Minimum direct gap as a selection criterion for crystals of four elements

Candidates are drawn from 9 crystals of four elements, and for each in turn the minimum direct gap is calculated with BLYP in Quantum ESPRESSO. The aim is a value of 2.179 eV, within 0.100 eV. The crystal structures had previously been relaxed with PBE. Each candidate's mean atomic mass, known beforehand, is given in the table below.

```
candidate   structure  mean atomic mass (u)
NaLiAs2F12       R-3m                    25
ScAl2InO6          R3                    31
CaZnCdS3         P3m1                    52
Y2AlBN4            Cm                    34
HfTiPb2O6        P4mm                    74
Lu2SiGeO7          Pm                    51
ZrTiPb2O6        Pmm2                    65
Rb2CaMgF6       Fm-3m                    35
ZrTiPb2O6        P4mm                    65
```

Within crystals of four elements, earlier work shows that a smaller minimum direct gap is mostly found together with a higher mean atomic mass, and candidates are chosen accordingly. For Y2AlBN4, the first candidate, the minimum direct gap comes out at 2.334 eV. The value lies above the target, so Rb2CaMgF6, whose mean atomic mass of 35 u is higher, is calculated next, giving 6.873 eV. Rb2CaMgF6 does not follow the expected tendency: its result moves away from the target, so factors other than the mean atomic mass play a part. With the result above the target, ZrTiPb2O6 (Pmm2) follows, having a mean atomic mass of 65 u, which is higher. Its result is 2.479 eV. With the result above the target, HfTiPb2O6 follows, having a mean atomic mass of 74 u, which is higher. Its result is 2.219 eV. This crystal meets the target within the tolerance and is the one sought, found after four runs.